Crystals of space group Cm screened by volume per atom

We seek, among 10 crystals of space group Cm, one whose volume per atom is 17.846 Å³ within 0.400 Å³, calculating the volume per atom of one candidate at a time with MACE-MPA-0 in MACE.

The mean atomic mass of each candidate is already known:

| candidate | mean atomic mass (u) |
|---|---|
| Ga3SbAsPN2 | 58.1 |
| Ga3BAs3N | 57.3 |
| K2TaNbO6 | 44.8 |
| Zn3HgSe2S2 | 77.3 |
| LaYO3 | 55.2 |
| Al2Ga2AsP3 | 45.2 |
| GaBi2SbTe6 | 137.5 |
| Ga5In3SbAsP6 | 67.2 |
| Zn3CdO4 | 46.6 |
| NbVN2 | 43.0 |

Earlier results for crystals of space group Cm show that those with a higher mean atomic mass mostly have a larger volume per atom. This guides the choice among the candidates.

Run 1, LaYO3: 15.498 Å³. The result falls short of the target. Next: Ga5In3SbAsP6, whose mean atomic mass is higher (67.2 u). Result: 24.398 Å³. The last two results, joined by a straight line, place the target near a mean atomic mass of 58.4 u. Ga3SbAsPN2, with 58.1 u, comes nearest and gives 17.994 Å³. This crystal is the one sought, and the search ends.